The aim is a band gap of 1.55 eV (tolerance 0.01 eV) for HfSnO4 (P4/mmm), to be reached by varying the pressure. Calculations use r2SCAN in VASP. The accessible settings are restricted to 0, 4, 8 and 12 GPa.

We start at 0 GPa and obtain 1.45 eV. The opening run at the edge of the range produced a value that is too low. With one side excluded, the search continues at 4 GPa, which yields 1.55 eV. This lies within the tolerance, and the search ends after two runs.